The aim is to find the biaxial strain in the (001) plane at which the effective hole mass of GeSnSeS (Pm) reaches 0.28 mₑ, within 0.01 mₑ. Calculations with rVV10 in the unnamed plane-wave code answer this. Runs were possible only at the settings -1.5, 0, +1.5 and +3 %.

The first run, at +3 %, gives 0.44 mₑ. Since the first setting lies at one end of the range, a result that is too high leaves only one side open. The search moves to 0 %. This run gives 0.32 mₑ. A linear estimate from the last two points puts the target near -1.0 %. We run at -1.5 %, the closest setting available. The result is 0.27 mₑ. The tolerance is met, and the search stops after three runs.

The table below lists all runs described above, in the order in which they were made.

| strain (%) | hole mass (mₑ) |
|---|---|
| 3 | 0.44 |
| 0 | 0.32 |
| -1.5 | 0.27 |